To identify a crystal with a refractive index of 1.834 (tolerance 0.020) among 8 crystals that contain caesium, candidates were calculated sequentially with r2SCAN+D3(BJ) in the unnamed plane-wave code. Geometry relaxation had been carried out with r2SCAN and was not repeated here. Values of band gap for each candidate, from earlier calculations, are listed below.

| candidate | band gap (eV) |
|---|---|
| CsSnCl3 (Pnma) | 3.474 |
| Cs2AsPH4O8 (Pm) | 5.112 |
| Cs4Sn4Br5Cl7 (Pm) | 3.232 |
| CsSnBr3 (Pnma) | 2.840 |
| CsPH2O4 (P2_1/m) | 5.984 |
| Cs2Sn2Br5Cl (Pmc2_1) | 2.840 |
| Cs4Sn4BrCl11 (Pm) | 3.373 |
| Cs3NbO8 (I-42m) | 3.377 |

For crystals that contain caesium, earlier results indicate that a larger band gap mostly goes with a lower refractive index. The next candidate is chosen on this basis.

Starting with Cs3NbO8, the result is 1.677.

Since the value is below the target, CsSnBr3 is chosen next for its smaller band gap of 2.840 eV. It yields 1.952.

From a straight line through the two most recent results, the target lies at a band gap of about 3.070 eV. The next run is therefore Cs4Sn4Br5Cl7 (band gap 3.232 eV), giving 1.886.

Since the value is above the target, Cs4Sn4BrCl11 is chosen next for its larger band gap of 3.373 eV. It yields 1.853.

This is the required crystal. The search is complete after four runs.